This section searches 9 crystals of space group R32 for a density of 4.90 g/cm³, within 0.20 g/cm³. Calculations are done individually with SevenNet 0.13.0, using SevenNet-l3i5. For all candidates the mean atomic mass is available in advance:

```
candidate,mean atomic mass (u)
BaSc2HfO6,50.2
BaSc2SnO6,44.2
SrSc2TiO6,32.1
LiTa2AgO6,57.3
Ta2VN3,75.8
AlGaO3,28.9
MnSnO3,44.3
Na2NbNO6,24.9
BaLaSn2O6,61.0
```

In earlier results for crystals of space group R32, mean atomic mass and density mostly increase together. Candidates are chosen accordingly.

For BaLaSn2O6, the first candidate, the calculated density is 6.75 g/cm³. Since the value is above the target, BaSc2HfO6 is chosen next for its lower mean atomic mass of 50.2 u. It yields 6.16 g/cm³. Fitting a straight line to the last two points, the target corresponds to a mean atomic mass near 27.1 u. AlGaO3, at 28.9 u, is the nearest candidate left and yields 5.12 g/cm³. Too high. Moving to a lower mean atomic mass, the next run is Na2NbNO6 (mean atomic mass 24.9 u), with a result of 2.74 g/cm³. The four runs completed do not yield the wanted crystal. Taken together with the search rule, they bound its mean atomic mass between 24.9 u and 28.9 u. None of the candidates not yet computed has a mean atomic mass in that interval, so the search stops here. The closest result was AlGaO3's, at 5.12 g/cm³.